**Tuning the uniaxial stress of Ba2ScTaO6 (Pmm2) by strain along [100] under uniaxial stress**

Question: at which strain along [100] under uniaxial stress does the uniaxial stress of Ba2ScTaO6 (Pmm2) reach −8.425 GPa, within 0.800 GPa? The answer is obtained from PBE calculations in GPAW 26.7.0. Calculations are available only at -3, -1.5, +1.5 and +3 %.

The search begins at +1.5 % with a result of 3.564 GPa.
The result is too high. The next setting, −1.5 %, was taken on the side indicated by the fact that more stretching needs more tensile stress. It gave −4.019 GPa.
By a linear estimate from the two latest runs, the target lies at about −3.2 %. The run is made at −3 %, the nearest possible setting, and gives −8.418 GPa.
This meets the target within the tolerance. No further runs were made.